This memo describes a search for the biaxial strain in the (0001) plane at which Ti3Ta2Nb3C4 (P3m1) has a density of 8.598 g/cm³, within 0.020 g/cm³. Each run is a calculation with PET-OMAD-S in UPET 0.3.1. Only the settings 0, +1.2, +2.4 and +3.6 % can be used for the calculations.

We start at +1.2 %, which gives 8.466 g/cm³.

The value so far is too low. Since stretching a crystal usually lowers its density, the next run moves to 0 %, which gives 8.607 g/cm³.

This is within the tolerance, so the search ends here after two runs.